Search over the strain along [010] under uniaxial stress for a specified transverse strain in W2MoO9 (Cmmm)

The aim here is to find the strain along [010] under uniaxial stress at which W2MoO9 (Cmmm) has a transverse strain of -0.110 %, within 0.020 %, using PBE calculations in VASP. Only the settings -1.5, -0.75, +0.75 and +1.5 % are available for runs in this workflow.

Starting at -1.5 % gives a value of 0.206 %. Because a crystal that is stretched in one direction usually shrinks across it and the current value is too high, the workflow selects -0.75 % as the next setting. It returns 0.101 %.

A linear estimate from the last two results puts the target at roughly +0.76 %, so the next run is at +0.75 %. It gives -0.097 %. The result is close enough to -0.110 %, and the search stops here after three runs.